Adjusting pressure to reach a target lattice parameter a for Sn (diamond)

The task is to find the pressure at which Sn (diamond) has a lattice parameter a of 6.45 Å, to within 0.01 Å. I use MACE-MPA-0 in MACE 0.3.16 for the runs. The workflow only runs at a fixed set of settings, so I can choose among 0, 1.5, 3 and 6 GPa and no other values.

The first run, at 1.5 GPa, gives 6.51 Å. So far the result has been too high. Pressure usually shortens the lattice parameters, which is why I chose 6 GPa for the next run. The result was 6.35 Å. Drawing a straight line through the last two points, I expect the target at about 3.2 GPa. The run at 3 GPa, the nearest setting, gives 6.45 Å. With that, the target is met and no further runs are needed.